We have 13 crystals that contain nickel and want one whose volume per atom is 15.64 Å³, give or take 0.20 Å³. The volume per atom is calculated with SIESTA 5.4.2 at the WC level, one crystal at a time. The following table gives the mean atomic mass of each candidate. These values are already known.

| candidate | mean atomic mass (u) |
|---|---|
| FeNi (CsCl type) | 57 |
| MnFe2Ni8Pt (Pmmm) | 69 |
| NiAu3 (Cu3Au type) | 162 |
| FeNi3 (Pmmm) | 58 |
| NiRu5 (P-3m1) | 94 |
| NiAuO2 (R-3m) | 72 |
| NiCu (P4/nmm) | 61 |
| Ni3Au (Cu3Au type) | 93 |
| Ti2NiMo (P4/mmm) | 63 |
| NiPdSi4 (R-3m) | 46 |
| NiCu (CsCl type) | 61 |
| ZnNi (R-3m) | 62 |
| Ni3AgSn2Sb (Cm) | 92 |

Earlier results for crystals that contain nickel show that those with a higher mean atomic mass mostly have a larger volume per atom. We use this to guide our choice.

First, MnFe2Ni8Pt: the calculation gives 11.18 Å³.

We are below the target, so we go to NiAu3, whose mean atomic mass is higher at 162 u. This gives 15.54 Å³.

That falls within the tolerance, so the search among the crystals is complete.